This section records a search for the pressure at which the lattice parameter a of Ge2PbC (P3m1) equals 3.1943 Å to within 0.0030 Å. All runs used rev-vdW-DF2 in Quantum ESPRESSO 7.5. Calculations are possible at 0, 2, 4 and 6 GPa only, and at no other setting.

A first calculation at 0 GPa gives 3.2379 Å. So far the value is too high. Since pressure usually shortens the lattice parameters, I moved to 4 GPa, which gives 3.1952 Å. This is within the tolerance, so I ended the search here.